I searched for the biaxial strain in the (0001) plane at which the volume per atom of LiNbO3 (R-3c) is 10.58 Å³, give or take 0.04 Å³, using PBEsol in ABINIT 10.8.3. Only -3, -1.5, 0, +1.5 and +3 % are available as settings for these runs.

First I tried +3 % and got 10.98 Å³. With the current value too high, and given that stretching a crystal usually gives it more volume, the sensible next step was 0 %. It produced 10.56 Å³. With that, the target of 10.58 Å³ is met within the tolerance, and the search is done.